**Searching among crystals of three elements for a prescribed density of states near the Fermi level**

Among 12 crystals of three elements, we look for one whose density of states near the Fermi level comes to 0.423 states/eV per atom within 0.030 states/eV per atom, calculating the density of states near the Fermi level with TASK in VASP for one candidate after another. The geometries on which these values rest were obtained earlier by relaxation with PBEsol.

The table below lists the mean atomic mass, already known, for each of the candidates.

| candidate | structure | mean atomic mass (u) |
|---|---|---|
| Mg2HgO3 | I4/mmm | 49.53 |
| LaCuO3 | cubic perovskite | 50.09 |
| BaNiS3 | P6_3/mmc | 58.44 |
| MnAlCo2 | Heusler | 49.95 |
| Al2GaCo3 | P4/mmm | 50.08 |
| YCuO3 | cubic perovskite | 40.09 |
| MnAlGe | P4/nmm | 51.52 |
| CsFeSb | P4/nmm | 103.50 |
| CsHfSb | P4/nmm | 144.39 |
| CsVSb | P4/nmm | 101.87 |
| SmCuO3 | cubic perovskite | 52.38 |
| Al3Co4Ge | Pmmm | 48.66 |

Previous calculations on crystals of three elements indicate that the density of states near the Fermi level is mostly higher where the mean atomic mass is higher. This relation, limited to crystals of three elements, is used to choose the next candidate.

We begin with Al3Co4Ge, for which the calculation gives 0.374 states/eV per atom. This is too low, so a crystal with a higher mean atomic mass comes next: SmCuO3, whose mean atomic mass is 52.38 u. It gives 1.390 states/eV per atom. Being too high, this points towards a lower mean atomic mass. The candidate Mg2HgO3, with a mean atomic mass of 49.53 u, gives 0.023 states/eV per atom. The value is below the target, and the next candidate is therefore MnAlGe, whose mean atomic mass of 51.52 u is higher. Its result is 0.412 states/eV per atom. This meets the target 0.423 states/eV per atom within the tolerance, and the search among the crystals concludes after four runs.